Among 10 crystals with the half-Heusler structure, one with a minimum optical phonon frequency of 189 cm⁻¹ (tolerance 4 cm⁻¹) is wanted. Candidates are calculated singly with PBEsol in CP2K. Earlier calculations give the following values of mean nearest-neighbour distance for the candidates.

| candidate | mean nearest-neighbour distance (Å) |
|---|---|
| MnCoSb | 2.506 |
| VFeBi | 2.562 |
| LuNiSb | 2.692 |
| CoMoSi | 2.386 |
| TiCoSi | 2.391 |
| NbRuSb | 2.675 |
| LuPdSb | 2.802 |
| LuPtSb | 2.809 |
| BaIBr | 3.471 |
| ZnCuP | 2.429 |

Previous results for crystals with the half-Heusler structure show mean nearest-neighbour distance and minimum optical phonon frequency moving in opposite directions in most cases, with a larger mean nearest-neighbour distance usually paired with a lower minimum optical phonon frequency. This guides the selection. The first candidate is TiCoSi, with a minimum optical phonon frequency of 220 cm⁻¹. The result is above the target. We move to a larger mean nearest-neighbour distance and try VFeBi (2.562 Å), which gives 189 cm⁻¹. The search therefore ends here, with this crystal as the one sought.